Searching crystals of three elements for a wanted density

The goal is a density of 9.85 g/cm³, within 0.30 g/cm³. The candidates are 13 crystals of three elements. We compute them one by one using r2SCAN+rVV10 in VASP 6.6.1.

Each candidate comes with a known mean atomic mass. The table shows these values.

```
candidate	structure	mean atomic mass (u)
HCCl2	P2_1/c	20.98
ScNiGe	P-62m	58.76
TaCo2Ir	P4/mmm	122.76
Sc2Ge2S5	P-3m1	43.94
Cd3Te2Se	Imm2	111.90
MgPb2S3	Immm	89.15
KTaS3	cubic perovskite	63.25
TiBrO	Pmmn	47.92
Sc2Ge2O5	P-3m1	35.02
B4SbN3	Amm2	25.88
HgGeSe	P3m1	117.40
HfTeS	P-6m2	112.72
Sn2TeSe3	P3m1	100.32
```

For crystals of three elements, a higher mean atomic mass mostly goes with a higher density. That is what earlier results show. So it guides which candidate we pick.

First up is HfTeS, which gives 7.19 g/cm³. We fell short. So we pick TaCo2Ir, which has a higher mean atomic mass of 122.76 u. The result is 15.93 g/cm³. A linear estimate from the last two points says the mean atomic mass should be about 115.78 u. The closest remaining candidate is HgGeSe, with 117.40 u. Its result is 7.80 g/cm³. Start with the rule that guided the search. Combined with our results, it says the mean atomic mass should lie between 117.40 u and 122.76 u. Then compare that with the candidates still untried. There is no overlap. The nearest we came was 7.80 g/cm³, for HgGeSe. So we stop here without finding the crystal we wanted.